For Hf2Ge (I4/mcm), the biaxial strain in the (100) plane is adjusted until the density comes to 12.5 g/cm³, within 0.1 g/cm³. The density is calculated with PBE in CP2K. Runs are available only at -1.5, 0, +1.5 and +3 %.

The first setting is 0 %. It gives 12.2 g/cm³.

The last result was too low. The next setting was chosen on the side indicated by a known effect. That effect is that stretching a crystal usually lowers its density. With −1.5 %, the value is 12.5 g/cm³. The value 12.5 g/cm³ at −1.5 % lies within the tolerance. The target of 12.5 g/cm³ is reached.